A prescribed volume per atom for InN (zinc blende) and the biaxial strain in the (001) plane required to reach it

It is asked at which biaxial strain in the (001) plane the volume per atom of InN (zinc blende) reaches 15.95 Å³, within 0.03 Å³. The question is answered by calculations with PBE in VASP 6.6.1. The settings open to calculation are restricted to -4.5, -3, -1.5 and 0 %.

The first run, at -4.5 %, gives 15.49 Å³.

The value obtained so far is too low. Since stretching a crystal usually gives it more volume, the next run is made at -1.5 %, which gives 15.93 Å³. The tolerance is thereby met, and no further runs are needed.